### Search over pressure for a target elastic constant C11 of KHF2 (I4/mcm)

The pressure giving an elastic constant C11 of 97.50 GPa ± 4.00 GPa for KHF2 (I4/mcm) is sought. Runs are made with PBEsol in Quantum ESPRESSO. Only the settings 0, 4, 8 and 16 GPa are available for calculation.

The search begins at 0 GPa, which gives 52.47 GPa. With the first value too low and the first setting already at the edge of the range, all remaining candidates lie on one side. The run at 8 GPa followed, giving 98.21 GPa.

This falls within the tolerance, so no further settings were tried. Interpolation between the runs puts the exact value of 97.50 GPa at about 7.88 GPa.